For Mo2SeS3 (single layer), the biaxial strain in its plane is to be found at which the band gap equals 1.256 eV within 0.020 eV. To this end, a series of calculations is performed in tblite 0.8.0 with GFN1-xTB. Runs were possible at 0, +0.5, +1 and +2 % only, and the discussion below is confined to these settings.

At +0.5 %, the initial calculation yields a value of 1.174 eV.

Because the value is too low and one run does not show which way to move, a second setting, 0 %, is tried. The result there is 1.255 eV.

As this value is within the tolerance of the target, the search is concluded, having required two runs in total.